The question here is the strain along [001] under uniaxial stress at which GaInP2 (P-4m2) attains a uniaxial stress of -0.6 GPa, within 0.1 GPa, and it is answered by calculations with MACE-MPA-0 in MACE 0.3.16. Runs could be performed at -1, -0.5, +0.5 and +1 % and at no other settings.

At -0.5 %, the first run yields -0.3 GPa.

The value so far was too high. Since more stretching needs more tensile stress, the next run moved to -1 %, which gave -0.7 GPa.

That result is within the tolerance, and no further runs were needed.